# Finding the pressure that gives V2FeAu (P4/mmm) a chosen volume per atom

The question here is at which pressure the volume per atom of V2FeAu (P4/mmm) comes to 12.684 Å³, to within 0.040 Å³. Calculations with PBEsol in VASP are used to find it. For this question, results are available only for 0, 4, 8, 12 and 16 GPa.

We begin at 0 GPa, which gives 13.378 Å³.

The result is too high. Physics helps with the next choice here: pressure lowers the volume per atom. Following this, we move to 8 GPa, which gives 12.885 Å³.

If we draw a straight line through the last two results, it meets the target near 11.3 GPa. We therefore run at 12 GPa, the closest available setting, and obtain 12.674 Å³.

That lies close enough to the target of 12.684 Å³, and the search is complete after three runs.